At which biaxial strain in the (0001) plane does the mean nearest-neighbour distance of SiC (P6_3mc) reach 1.904 Å, within 0.001 Å? We answer this with PET-OMat-S calculations in UPET 0.3.1. The available settings are -1, 0, +1 and +2 %. Runs at any other setting are not possible.

We begin with 0 % and obtain 1.894 Å. The last run gives a value that is too low. The next setting follows from the fact that stretching a crystal usually moves its atoms apart. It is +1 %, and it gives 1.902 Å. Still not there. We continue in the same direction to +2 %, which gives 1.904 Å. This meets the target. The search is over after three runs.